## Locating a crystal with a specified mean nearest-neighbour distance among crystals of two elements

Calculations with LAK in VASP 6.6.1 were made, one candidate at a time, to find which of 13 crystals of two elements reached a mean nearest-neighbour distance of 3.10 Å, within 0.04 Å. For all candidates, the mean atomic mass had already been established. It is listed below.

| candidate | structure | mean atomic mass (u) |
|---|---|---|
| TaPd | P4/nmm | 143.7 |
| NbAl3 | I4/mmm | 43.5 |
| AlRh | CsCl type | 64.9 |
| VSi2 | I4/mmm | 35.7 |
| Nb3Ga | Pm-3n | 87.1 |
| MgO2 | Pa-3 | 18.8 |
| CoNi3 | Cu3Au type | 58.8 |
| TaSi2 | I4/mmm | 79.0 |
| AlP | rock salt | 29.0 |
| Si3Ge5 | Cm | 55.9 |
| ZrCd | P4/nmm | 101.8 |
| AlSb | P4/mmm | 74.4 |
| ScB12 | Fm-3m | 13.4 |

For crystals of two elements, a higher mean atomic mass had mostly coincided with a larger mean nearest-neighbour distance in earlier results, so candidates were selected with this in mind.

The first candidate was NbAl3, whose mean nearest-neighbour distance came out as 2.73 Å. Since the result was too low, the next candidate was chosen with a higher mean atomic mass. This was AlSb (74.4 u), which gave 2.87 Å. The result was too low. A candidate with a higher mean atomic mass was therefore chosen, ZrCd at 101.8 u, and it gave 3.13 Å. This crystal met the target within the tolerance, which concluded the search after three runs.